Selection of a crystal with a required density of states near the Fermi level from crystals of space group Pmm2

Which of 12 crystals of space group Pmm2 has a density of states near the Fermi level of 0.19 states/eV per atom, to within 0.01 states/eV per atom? Candidates are calculated one after another with PBE+D3(BJ) in VASP 6.6.1.

The values of the mean atomic mass, known beforehand for all candidates, are given in the table below.

```
candidate  mean atomic mass (u)
MgSnI2O2                     71
MgGeI2O2                     64
GaAgSeO                      68
InB3SbN3                     39
Ga2B2SbN3                    41
AlAgSeO                      57
ZrMoPCl                      63
AlBPN                        21
ZrMoPI                       86
Cu3SbP                       69
SiGeP2Cl2                    39
HfSnPbC                     129
```

For crystals of space group Pmm2, previous results show a tendency for the density of states near the Fermi level to be higher where the mean atomic mass is higher. This is used to guide the search.

For the first candidate, AlBPN, the calculation yields 0.16 states/eV per atom. Too low. The search turns to InB3SbN3, whose mean atomic mass of 39 u is higher, and finds 0.19 states/eV per atom. This lies within the tolerance around the target of 0.19 states/eV per atom, so this crystal is the one sought. The search required two runs.